Here the task is to find which biaxial strain in the (001) plane gives GeSn (zinc blende) a volume per atom of 29.20 Å³, within 0.10 Å³, and r2SCAN calculations in GPAW 26.7.0 do the work. We're limited here, because the only settings available for a run are -3, -1.5, 0, +1.5 and +3 %.

First we try 0 %. That gives 28.64 Å³.

The value so far is too low, and since stretching a crystal usually gives it more volume, the next setting to try is +3 %, which gives 29.60 Å³.

Following a straight line through the last two results lands us near +1.7 %. Running at the closest setting, +1.5 %, we get 29.13 Å³.

That is close enough, and with three runs made the search is finished.